# Tuning the uniaxial stress of KLaTi2O6 (Pmm2) by strain along [001] under uniaxial stress

We want the strain along [001] under uniaxial stress at which KLaTi2O6 (Pmm2) has a uniaxial stress of -1.7 GPa, to within 0.3 GPa. The runs below use PBE in VASP. For this question, the choice is limited to -2.4, -1.2, +1.2 and +2.4 %, since those are the only settings at which runs are possible.

A first calculation at +2.4 % returns 0.9 GPa. At this point the result is too high. It is known that more stretching needs more tensile stress. Following that, the next run uses -1.2 %, and the value there is -1.0 GPa.

A linear estimate from the last two runs puts the target near -2.5 %. We run at -2.4 %, the closest available setting, and get -2.3 GPa. The search ends without a match. Settings -2.4 % and -1.2 % are adjacent and bracket the target of -1.7 GPa, yet both miss the tolerance. Of the two, -2.4 % comes closest with -2.3 GPa. Interpolating linearly between them puts the target at roughly -1.8 %.